Candidates from crystals that contain magnesium with a prescribed band gap

The aim of this search is to identify, among 11 crystals that contain magnesium, one whose band gap equals 3.572 eV to within 0.200 eV. Each candidate was calculated individually with VASP 6.6.1 at the r2SCANh level. Structural relaxation had been carried out with PBE before the present calculations.

The following table gives the known mean atomic mass for every candidate.

```
candidate  structure  mean atomic mass (u)
MgMnSe2        P-4m2                 59.30
MgZrAl2O6        R32                 26.55
MgCdTe2        P-4m2                 97.98
CaMgAsBr        Pmm2                 54.80
Ba2MgF6        P-3m1                 45.88
MgSn2Se2S      P-3m1                 75.29
MgZnF4       P-42_1m                 27.61
MgTiO3           R-3                 24.03
Mg2Zn2HF7         Cm                 26.11
MgCd2Se2S      P-3m1                 73.19
MgZn2Se2S      P-3m1                 57.51
```

Earlier results for crystals that contain magnesium show that those with a higher mean atomic mass mostly have a smaller band gap, and this trend was used to guide the choice of candidates.

The calculation for Ba2MgF6, the first candidate, gives 6.771 eV. The value lies above the target. The next candidate, MgSn2Se2S, has a higher mean atomic mass of 75.29 u and yields 0.596 eV. A linear estimate from the two most recent results places the target near a mean atomic mass of 61.12 u. The nearest remaining candidate is MgMnSe2, with 59.30 u, which yields 3.542 eV. The search thus ends with this crystal, whose value agrees with the target of 3.572 eV within the tolerance.